I have 11 films with (11-20) faces to choose from, and I want one with an ionisation energy of 5.424 eV within 0.100 eV. I compute the ionisation energy for one candidate at a time, with HSE06@PBE in GPAW. I did not relax the structures in this step. They come from an earlier relaxation with PBEsol. Here are the known values of the band gap for the candidates, taken from earlier calculations.

```
candidate        crystal structure             film  band gap (eV)
In2AsP(11-20)                  R3m            8.5 Å          1.653
BeO(11-20)                wurtzite            8.1 Å          7.609
Si(11-20)                 P6_3/mmc  3.8 Å, H-capped          3.837
MgZn3S4(11-20)                P3m1            9.6 Å          3.929
K2Be2AsP(11-20)              P-6m2            7.6 Å          2.308
Si3Sn(11-20)                   R3m  8.1 Å, H-capped          1.757
AlGaSbAs(11-20)               P3m1            6.2 Å          0.936
MgZnTe2(11-20)                P3m1            6.6 Å          2.980
Al2BAs3(11-20)                P3m1            3.8 Å          2.256
Cs2SnF6(11-20)               P-3m1           12.6 Å          7.541
ZnCdTeSe(11-20)               P3m1            4.3 Å          3.216
```

To choose the next candidate, I relied on earlier results for films with (11-20) faces: in these, a larger band gap mostly comes with a higher ionisation energy.

The first candidate is Si(11-20), with an ionisation energy of 6.085 eV. The value is above the target. I therefore chose MgZnTe2(11-20), with its smaller band gap of 2.980 eV, and got 6.065 eV. Since the result is too high, I moved to Al2BAs3(11-20), whose band gap is smaller at 2.256 eV. The result is 5.860 eV. Above target, so the next candidate is In2AsP(11-20), with a smaller band gap of 1.653 eV. It gives 5.385 eV. With this result, I have found the crystal I was looking for, after four runs.